# BaAlGeH (P3m1): control of the volume per atom by variation of the strain along [0001] under uniaxial stress

For BaAlGeH (P3m1), the strain along [0001] under uniaxial stress is sought at which a volume per atom of 20.94 Å³ is obtained, with a tolerance of 0.02 Å³. All runs were carried out with PBEsol in Quantum ESPRESSO. Only the settings -1.6, -0.8, 0, +0.8 and +1.6 % could be sampled in the runs.

Starting at 0 %, the calculation yields 20.71 Å³. The last value was found to be too low. This points to the side of +1.6 %, because stretching a crystal usually gives it more volume, and a value of 20.94 Å³ was obtained with that setting. The result therefore agrees with the target of 20.94 Å³ within the tolerance, so no further runs were made. In total, two runs were required.